# Search among crystals of space group I-4 for a crystal with a prescribed band gap

The search concerned 11 crystals of space group I-4. A band gap of 1.93 eV, with a tolerance of 0.10 eV, was to be found, and the candidates were calculated one at a time at the LDA level with FLEUR. All structures had been relaxed previously, using PBEsol. The mean atomic mass was available for every candidate in advance and is tabulated below.

```
candidate    mean atomic mass (u)
AlAg2BS4                     47.7
BPO4                         17.6
Al2HgS4                      54.7
SiGeS4                       38.2
SrZrHfPbO6                   66.1
SiPbS4                       60.6
Al2CdSe4                     68.9
GaInCu2Se4                   78.4
ScHf2TaO8                    59.2
ScAl2InN4                    33.7
ZrZnCuAgSe4                  80.5
```

For crystals of space group I-4, it was found earlier that the band gap is mostly smaller where the mean atomic mass is higher. This trend is used in selecting candidates.

The first candidate was SrZrHfPbO6, for which a band gap of 3.36 eV was obtained.

The value exceeds the target. Accordingly, GaInCu2Se4, whose mean atomic mass is higher at 78.4 u, was calculated next and yielded 0.00 eV.

A linear estimate from the last two results placed the target at a mean atomic mass of about 71.3 u. The nearest candidate left was Al2CdSe4 (68.9 u), which gave 1.91 eV.

This crystal meets the tolerance and is recorded as the result of the search, which required three runs.